Our task is to find a crystal. It should have an electron affinity of 3.9 eV, within 0.1 eV. The candidates are 12 films that contain iodine, and we calculate them one by one with PBEsol in GPAW 26.7.0. Before we start, let us look at what is known. Earlier calculations provide the band gap of each candidate. The table lists them.

```
candidate        crystal structure                     film  band gap (eV)
Rb2IBr(110)                 P4/mmm                   14.2 Å            4.0
BiSI(010)                     Pnma                    6.2 Å            1.4
KI(001)                  rock salt                    7.0 Å            4.1
Cs2NaScI6(110)               Fm-3m                   12.6 Å            2.0
Na4H2ICl(11-20)                  –    7 Å, I at the surface            3.3
Cs2RbI3(110)                I4/mmm                    7.5 Å            4.0
NaI(110)                 rock salt                    6.8 Å            3.0
Zn2PI(11-20)                   R3m                    8.1 Å            1.9
Hg2AsI(11-20)                  R3m                    6.8 Å            1.6
Cs2TeI6(111)                 Fm-3m                   13.4 Å            1.3
Sr2ICl3(010)                     –   13 Å, I at the surface            3.8
Cs2KI3(001)                      –  10 Å, Cs at the surface            3.8
```

We can use earlier results for films that contain iodine. In these, a larger band gap usually comes with a smaller electron affinity. So the band gap helps us choose.

First we calculate Zn2PI(11-20). The result is 3.5 eV. The value lies below the target. The next candidate should have a smaller band gap. Hg2AsI(11-20) has 1.6 eV, and it gives 3.9 eV. This crystal fits. The search is over.